**Finding the strain along [100] under uniaxial stress that gives Li2ScTa (Pmm2) a chosen volume per atom**

The target is a volume per atom of 18.934 Å³ for Li2ScTa (Pmm2), within 0.010 Å³, and the variable to adjust is the strain along [100] under uniaxial stress. Each run was a calculation with PET-MAD-S 1.6 in UPET. It should be said that runs could only be carried out at -0.75, 0, +0.75 and +1.5 %, and no intermediate settings were considered.

A first run was made at 0 %, and the result is 18.864 Å³. It is known that stretching a crystal usually gives it more volume. As the result up to this point was too low, this pointed towards +1.5 %, which gave 19.013 Å³. The last two runs, joined by a straight line, point to about +0.70 %. At +0.75 %, the closest setting to that, the value is 18.938 Å³. This lies close enough to the target of 18.934 Å³, and the search was therefore stopped after three runs.